Using MACE-MPA-0 in MACE 0.3.16, we search for the biaxial strain in the (001) plane at which the volume per atom of AlAuPt10P2 (Pmmm) comes to 15.68 Å³, allowing a deviation of 0.01 Å³. We can run the calculation only at 0, +0.75, +1.5 and +2.25 %.

A first calculation at 0 % returns 15.53 Å³. The value so far is too low. Since stretching a crystal usually gives it more volume, the next run moves to +0.75 %, which gives 15.61 Å³.

Drawing a straight line through the last two results, we expect the target at about +1.41 %. The nearest setting we can use is +1.5 %, which yields 15.68 Å³. The value falls within the tolerance, which concludes the search.